### Pd2Ru3Si3Ge2 (Cmmm): pressure required for a target lattice parameter b

The pressure is sought at which Pd2Ru3Si3Ge2 (Cmmm) has a lattice parameter b of 21.46 Å, within 0.01 Å, using calculations with MACE-MPA-0 in MACE. Calculations are available only at 0, 1.5, 3 and 4.5 GPa.

At 0 GPa, the first run yields 21.65 Å. Since pressure usually shortens the lattice parameters and the present value is too high, 1.5 GPa is the natural next setting. It yields 21.55 Å. A straight line through the last two runs reaches the target at about 2.9 GPa. The nearest available setting, 3 GPa, gives 21.46 Å. This falls within the tolerance, which concludes the search.